At which biaxial strain in the (0001) plane does Ti2NbN3 (P-3m1) reach a mean nearest-neighbour distance of 2.1348 Å, within 0.0006 Å? I worked this out with PBE calculations in CP2K 2026.2. The setup allows runs at -1.5, -1, -0.5 and 0 %, but not at any other setting.

I started at -1 %, which gave 2.1311 Å. With the current value too low, and given that stretching a crystal usually moves its atoms apart, the sensible next step was 0 %. It produced 2.1390 Å. Going by a straight line through the last two points, about -0.53 % should hit the target. The nearest setting, -0.5 %, gave 2.1349 Å. Since that falls inside the tolerance, no further runs were needed. In total it took three runs.

The table that follows lists the same runs again, in the order in which they were made.

| strain (%) | mean nearest-neighbour distance (Å) |
|---|---|
| -1 | 2.1311 |
| 0 | 2.1390 |
| -0.5 | 2.1349 |